The question here is which of 14 crystals of space group R3m has a minimum optical phonon frequency of 16.49 cm⁻¹, within 2.00 cm⁻¹. The minimum optical phonon frequency was calculated with SevenNet-l3i5 in SevenNet 0.13.0, for one candidate at a time.

For each candidate, the volume per atom is already known from earlier calculations, as listed below.

```
candidate    volume per atom (Å³)
BaCeO2F2                     17.0
ZrTi2Cr2N5                    9.8
Co4Ni2Rh                     11.5
Mg3Zn2Se2S3                  23.4
ZnCdSe2                      26.7
TaNbSiC                      14.1
TiTa3NbC5                    11.1
BaSrIN                       30.3
Mg3AlGaO6                    11.1
AlGaIn2Sb4                   33.4
Hf4VCN4                      11.3
SnPb3                        42.6
Cs2HfI3Br3                   43.8
Si3Ge7                       22.6
```

For crystals of space group R3m, earlier results indicate that the minimum optical phonon frequency is mostly lower where the volume per atom is larger. The choice of candidates follows this trend. A first calculation for ZrTi2Cr2N5 gives 60.84 cm⁻¹. Too high a value calls for a larger volume per atom. The next candidate is ZnCdSe2, at 26.7 Å³, and it gives 41.25 cm⁻¹. This is too high, so the next candidate should have a larger volume per atom. We chose AlGaIn2Sb4, with a volume per atom of 33.4 Å³, which gives 25.70 cm⁻¹. Since the result is too high, we moved to a larger volume per atom and calculated SnPb3 (42.6 Å³), obtaining 16.38 cm⁻¹. With this result, the crystal is identified after four runs.